### Search for the share of O replaced by F at which MgO (rock salt) reaches a target lattice parameter a

The lattice parameter a of MgO (rock salt) is to reach 4.38 Å, within 0.01 Å, by choice of the share of O replaced by F. Runs use MACE-MPA-0 in MACE 0.3.16. Calculations can be run at 0, 6.25, 12.5 and 25 % only.

Starting at 6.25 % gives 4.29 Å. The result lies below the target, and a single run gives no direction. The run at 0 % gives 4.26 Å. A straight line through the last two runs reaches the target at about 25.0 %. The nearest available setting, 25 %, gives 4.38 Å. The target is met at 25 % with 4.38 Å, after three runs.